At which pressure does the mean nearest-neighbour distance of Ge2As2Te5 (P-3m1) come to 2.904 Å, within 0.001 Å? I used rev-vdW-DF2 calculations in Quantum ESPRESSO to find out. The answer has to come from runs at 0, 0.5, 1 and 2 GPa, as I cannot run at any other setting.

The first run, at 0 GPa, gives 2.917 Å. The current value is too high. From physics, pressure usually brings the atoms closer together. The next setting is therefore 0.5 GPa, and there the value is 2.910 Å. A straight line through the two latest runs points to about 0.93 GPa. The nearest available setting is 1 GPa, where I obtained 2.904 Å. I accepted this value, since it lies within the tolerance, and made no further runs.